Goal: the pressure at which the lattice parameter a of ZrTi4Nb3N8 (R3m) reaches 2.973 Å, within 0.003 Å. Calculations with PET-OMAD-S in UPET answer this. At present, runs can be done only at 0, 5, 10 and 20 GPa.

We start at 5 GPa and obtain 3.019 Å.

The value so far is too high. Since pressure usually shortens the lattice parameters, the next run used 10 GPa, which gave 3.002 Å.

A straight line through the last two results meets the target at about 18.5 GPa, so we run at the nearest available setting, 20 GPa, and get 2.974 Å.

The target, 2.973 Å, is met within tolerance. Search complete.